The task is to pick, from 12 films that contain tellurium, a crystal whose electron affinity is 3.83 eV, within 0.04 eV. The electron affinity is computed with HSE06 in VASP 6.6.1, one candidate after another. All structures used here come from an earlier relaxation with PBEsol. Here is the band gap for each candidate, taken from earlier calculations:

<table>
<tr><th>candidate</th><th>crystal structure</th><th>film</th><th>band gap (eV)</th></tr>
<tr><td>TeO2(101)</td><td>P4_12_12</td><td>12.2 Å</td><td>3.7</td></tr>
<tr><td>Ge2TeS(11-20)</td><td>R3m</td><td>6.0 Å</td><td>0.9</td></tr>
<tr><td>CdHgTeSe(11-20)</td><td>R3m</td><td>8.9 Å</td><td>1.6</td></tr>
<tr><td>HgZnTe2(11-20)</td><td>R3m</td><td>4.4 Å</td><td>2.5</td></tr>
<tr><td>GaCuTe2(110)</td><td>I-42d</td><td>4.2 Å</td><td>2.0</td></tr>
<tr><td>Sb2Te2Se(010)</td><td>C2/m</td><td>8.4 Å</td><td>0.8</td></tr>
<tr><td>MgZnHg3Te5(100)</td><td>Imm2</td><td>9.1 Å</td><td>1.7</td></tr>
<tr><td>LiScTe2(11-20)</td><td>R3m</td><td>6.9 Å</td><td>2.0</td></tr>
<tr><td>Pb3TeSe2(010)</td><td>P2_1/m</td><td>4.4 Å</td><td>1.9</td></tr>
<tr><td>Sc2Ge2Te3Se2(010)</td><td>Cm</td><td>5.7 Å</td><td>1.9</td></tr>
<tr><td>MgHg2Te2S(100)</td><td>Imm2</td><td>4.5 Å</td><td>1.8</td></tr>
<tr><td>Cd3Te2Se(100)</td><td>I-4m2</td><td>9.0 Å</td><td>2.1</td></tr>
</table>

In films that contain tellurium, the band gap and electron affinity have tended to move in opposite directions in earlier results: a larger band gap mostly means a smaller electron affinity. That guides the search. I started with Sc2Ge2Te3Se2(010), whose electron affinity comes out as 3.24 eV. That is too low, so the next candidate should have a smaller band gap: Sb2Te2Se(010), with 0.8 eV. It gives 4.16 eV. A linear estimate based on the last two results points to a band gap of around 1.2 eV. I took Ge2TeS(11-20), whose band gap of 0.9 eV is closest, and got 4.07 eV. Too high, so the next choice is MgZnHg3Te5(100), whose band gap is larger at 1.7 eV. The result is 3.83 eV. That is within tolerance, so this crystal is the answer to the search.